Calculations with vdW-DF-C09 in SIESTA are used to determine the thickness of a film with (010) faces at which the maximum atomic spin moment of TiTaO4 (Cmmm) comes to 1.009 μB, within a tolerance of 0.020 μB. Before these calculations, the crystal structures had been relaxed with a different method, namely PBE. A run is possible at each of 3.4, 6.8, 10.2 and 13.6 Å, and these are the only settings we can use.

The first run, at 10.2 Å, gives 0.588 μB. So far the value is below the target. To learn which way to go, we make a second run at 6.8 Å, and it returns 0.745 μB.

That step was in the right direction but too small, and a run further along at 3.4 Å yields 1.012 μB. Since this is within the tolerance, no further runs are needed, and the search ends after three runs.